**Selecting from crystals that contain zirconium by effective electron mass**

The search covers 9 crystals that contain zirconium and seeks an effective electron mass of 0.353 mₑ, within 0.050 mₑ, using r2SCAN in VASP for one candidate after another.

The table below lists the band gap for each candidate, taken from earlier calculations.

| candidate | band gap (eV) |
|---|---|
| CaZrIn2O6 (R32) | 3.330 |
| ZrHf2SiO8 (P-42m) | 4.381 |
| ZrHfTiGeO8 (Pm) | 3.882 |
| Zr4HfO10 (R-3m) | 3.895 |
| ZrHf2SiO8 (Cmm2) | 3.195 |
| ZrSnO3 (P4mm) | 1.618 |
| ZrPtSn2S8 (C2/m) | 0.856 |
| Zr2HfSnO8 (C222) | 4.688 |
| ZrSiGeSnO8 (I-4m2) | 3.631 |

For crystals that contain zirconium, earlier results link a larger band gap to a larger effective electron mass in most cases. The choice of the next candidate follows this trend. The search starts with CaZrIn2O6, whose effective electron mass comes out at 0.483 mₑ. Since the value lies above the target, the search picks ZrHf2SiO8 (Cmm2), whose band gap of 3.195 eV is smaller. It gives 0.831 mₑ. The step to ZrHf2SiO8 (Cmm2) goes the wrong way despite the rule of thumb. The band gap guides the search only roughly. Since the value lies above the target, the search picks ZrSnO3, whose band gap of 1.618 eV is smaller. It gives 0.336 mₑ. The search ends here, after three runs, with this crystal as the answer.